At what biaxial strain in the (100) plane does Zr3HfO8 (Pmm2) have an in-plane stress of 2.50 GPa, within 0.50 GPa? Calculations with PET-MAD-S 1.6+D3(BJ) in UPET answer this. Of all possible settings, only -1.6, -0.8, +0.8 and +1.6 % are covered by calculations.

The search begins at −0.8 %, with a result of −2.56 GPa. So far the result is too low, and more stretching needs more tensile stress. The search therefore moves to +0.8 %, which gives 2.40 GPa. Here the result is close enough to 2.50 GPa to fall within the tolerance, which ends the search.